The aim is to determine at which biaxial strain in the (110) plane the maximum zone-centre phonon frequency without LO shift of WO3 (ReO3 type) reaches 688 cm⁻¹, within 7 cm⁻¹. This is addressed with calculations at the PBEsol level in SIESTA. Calculations are available only at -3, -2, -1 and 0 %.

The search begins at 0 %, where the result is 589 cm⁻¹.
A value that is too low at the very edge of the range leaves only one direction open. Accordingly, -2 % is tried next, with a result of 686 cm⁻¹.
With this result inside the tolerance, the search is complete after two runs.